To find the strain along [001] under uniaxial stress at which the transverse strain of Mg2GeSnN4 (Pc) is -0.529 %, within 0.050 %, I ran a series of calculations with PET-MAD-S 1.6 in UPET 0.3.1. Bear in mind that the calculations can be set up at -2, -1, +1 and +2 % and at no other settings.

The first run, at -2 %, gave 0.552 %. The value so far was too high, and since a crystal that is stretched in one direction usually shrinks across it, the next setting had to lie on the side that corrects this. I chose -1 %, which gave 0.277 %. The last two runs, joined by a straight line, point to about +1.9 %. I ran the nearest setting available, +2 %, which came out at -0.506 %. Since this lies within the tolerance, the search was complete after three runs.

Here are all the runs I just described, in the order I made them:

\begin{tabular}{lr}
\hline
strain (\%) & transverse strain (\%) \\
\hline
-2 & 0.552 \\
-1 & 0.277 \\
2 & -0.506 \\
\hline
\end{tabular}